Which of 12 crystals that contain scandium has a volume per atom of 24.1 Å³, within 0.8 Å³? Candidates are calculated one at a time with rev-vdW-DF2 using VASP. Each candidate has a known mean atomic mass. These values are listed here.

| candidate | structure | mean atomic mass (u) |
|---|---|---|
| Sc2TeSe | P3m1 | 74.12 |
| Sc2Ge2O5 | P-3m1 | 35.02 |
| ScInPCl | P4mm | 56.55 |
| ScInSbI | P-6m2 | 102.11 |
| ScAlB2N4 | P-6m2 | 18.70 |
| ScHO2 | Pnma | 19.49 |
| ScGeSbTe4 | Cm | 107.11 |
| Sc2GeTe4 | R3m | 96.13 |
| ScCl | R-3m | 40.20 |
| ScGa2B3As6 | P3m1 | 55.53 |
| ScAlCl6 | R3 | 35.58 |
| Sc2Al | P6_3/mmc | 38.96 |

Earlier results for crystals that contain scandium show a trend. Those with a higher mean atomic mass mostly have a larger volume per atom. This trend guides the choice of candidates. For ScHO2, the first candidate, the volume per atom is 9.9 Å³. The last result is too low. A higher mean atomic mass should help, so Sc2TeSe (74.12 u) is calculated. It gives 24.6 Å³. This matches the target of 24.1 Å³ within the tolerance. The search ends with this crystal.